Target: a density of 8.938 g/cm³ for GaNi6Si (P4/mmm), give or take 0.005 g/cm³. The setting to find is the strain along [110] under uniaxial stress. Calculations are done with LDA in VASP 6.6.1. The available settings are -1, 0, +1 and +2 %. There are no runs at any other setting.

We start at +1 %. That gives 8.969 g/cm³.

We know that stretching a crystal usually lowers its density. With the current value too high, that points to +2 %, and the run there gives 8.938 g/cm³.

That meets the target of 8.938 g/cm³ within the tolerance, which ends the search.